### A search among crystals that contain magnesium for a given band gap

Among 13 crystals that contain magnesium, we look for a band gap of 0.878 eV, within 0.100 eV, and run LDA in GPAW on one candidate at a time. Before these calculations, we relax the crystal structures with r2SCAN. Each candidate comes with a known mean atomic mass, listed below.

| candidate | structure | mean atomic mass (u) |
|---|---|---|
| Mg2ZnO3 | P-3m1 | 27.0 |
| Mg4PbBi2P2 | P4/mmm | 87.1 |
| Mg2Zn2CdO5 | Imm2 | 37.2 |
| MgSn3C4N8 | R-3m | 33.8 |
| MgB2H8 | P4_2nm | 4.9 |
| MgZn2Hg2S5 | Imm2 | 71.7 |
| MgCdO2 | Pm | 42.2 |
| MgCdS2 | P-4m2 | 50.2 |
| MgHg2Se2S | P3m1 | 102.6 |
| SrMg2Pb | P4/mmm | 85.9 |
| MgCd5S6 | Cm | 64.9 |
| MgIn2O4 | spinel | 45.4 |
| MgCd4HgS6 | Cm | 72.2 |

Earlier results for crystals that contain magnesium show that those with a higher mean atomic mass mostly have a smaller band gap. This guides the choice of candidates.

1. MgCdS2 comes first and gives 1.824 eV.
2. Since the value lies above the target, we choose a higher mean atomic mass and calculate MgCd4HgS6 (72.2 u), which gives 0.854 eV.

With this result the search finds its crystal and stops after two runs.